Which of the 10 crystals that contain strontium reaches a formation energy of -1.65 eV/atom, within 0.09 eV/atom, follows from calculations with PBE in VASP 6.6.1, run for one candidate at a time. For each candidate, the volume per atom is already known from earlier calculations:

```
candidate   structure  volume per atom (Å³)
Sr2MgWO6         I4/m                12.746
Sr2RuSnO6       Fm-3m                13.238
SrCaCd2O4      P4/mmm                15.719
SrFeSnAsO6         R3                13.630
Sr2TiSnO6        P4/m                13.014
Sr2NdIn       Heusler                37.917
Na5Sr2As3      I4/mmm                29.009
Sr3YSi8           R32                22.788
BaSrZr2Se6      P-6m2                28.507
Sr2NF            R-3m                19.471
```

Among crystals that contain strontium, a larger volume per atom mostly goes with a higher formation energy, according to earlier results. The search uses this to choose candidates.

The first candidate is Sr2TiSnO6. Its formation energy is -2.67 eV/atom. Too low. A candidate with a larger volume per atom follows, namely Sr3YSi8 at 22.788 Å³, and yields -0.34 eV/atom. A linear estimate from the last two results places the target near a volume per atom of 17.293 Å³. The closest candidate left is SrCaCd2O4, at 15.719 Å³, which yields -1.70 eV/atom. The search ends here, after three runs, with this crystal as the answer.